Sc2GaInSe6 (R3): setting the band gap by means of the biaxial strain in the (0001) plane

The question is at which biaxial strain in the (0001) plane the band gap of Sc2GaInSe6 (R3) reaches 0.83 eV, within 0.01 eV. Calculations with PBEsol in GPAW provide the answer. Only the settings 0, +1, +2 and +3 % can be examined, as the runs are restricted to these values.

The value obtained at 0 %, the starting point, is 1.05 eV. With the first run placed at one end of the range of settings and its result too high, the remaining candidates all lay on one side, and the following run, at +2 %, gave 0.92 eV. A linear estimate based on the two most recent runs places the target near +3.4 %, so the next calculation is made at +3 %, the closest available setting. It yields 0.83 eV. That result falls within the tolerance, which brought the search to an end.